We want the maximum zone-centre phonon frequency without LO shift of YAlO3 (R32) at 706 cm⁻¹, within 1 cm⁻¹. Calculations with PBEsol in VASP 6.6.1 tell us which strain along [0001] under uniaxial stress achieves this. Runs are available at -3, -2, -1 and 0 % and at no other setting, so the answer must be one of these.

Our first setting is 0 %. It gives 696 cm⁻¹.

Our first choice is the setting at one end of the range, and the result is too low. Only one side is left to search. We continue with -1 %, which gives 700 cm⁻¹.

That brings us closer without reaching the target. We go further, to -2 %, which gives 703 cm⁻¹.

The last two runs, joined by a straight line, put the target at about -3.0 %. We take -3 % as the nearest setting and find 707 cm⁻¹.

The run at -3 % yields 707 cm⁻¹ and so meets the target of 706 cm⁻¹.

For reference, the table sets out all the runs so far, from first to last.

| strain (%) | max. phonon at Γ, no LO shift (cm⁻¹) |
|---|---|
| 0 | 696 |
| -1 | 700 |
| -2 | 703 |
| -3 | 707 |